## Finding a chosen minimum direct gap among crystals that contain titanium

Which of these 11 crystals that contain titanium has a minimum direct gap of 5.04 eV, within 0.07 eV? The minimum direct gap is calculated with B3LYP in the unnamed plane-wave code, one candidate at a time. The structures used here come from an earlier relaxation with r2SCAN. The mean atomic mass of each candidate is already known and listed below.

| candidate | structure | mean atomic mass (u) |
|---|---|---|
| Ba2TiSnO6 | P4/mmm | 54 |
| TiSi3O8 | P-4m2 | 22 |
| Ba2HfTiO6 | P4/mmm | 60 |
| TiZnO3 | R-3 | 32 |
| TiSi3O8 | C2/m | 22 |
| Sr2HfTiO6 | P4/mmm | 50 |
| Na2La2Ti3O10 | I4/mmm | 37 |
| Ba2ZrTiO6 | P4/mmm | 51 |
| LaTiNO2 | Pmma | 47 |
| Sr2ZrTiO6 | I4/m | 41 |
| HfTiPb2O6 | P4/mmm | 74 |

The choice here is guided by earlier results for crystals that contain titanium, where a higher mean atomic mass has mostly come with a smaller minimum direct gap.

A first calculation for Ba2TiSnO6 yields a minimum direct gap of 3.81 eV.

Too low. Moving to a lower mean atomic mass, the next choice is Na2La2Ti3O10 (37 u), which yields 4.10 eV.

That is too low, so the next candidate has a lower mean atomic mass: TiSi3O8 (P-4m2), with 22 u. It gives 6.33 eV.

From a straight line through the last two points, the target corresponds to a mean atomic mass of roughly 31 u. Among the remaining crystals, TiZnO3 with 32 u comes closest. It gives 5.04 eV.

That is close enough to 5.04 eV, which makes this the crystal the search was after.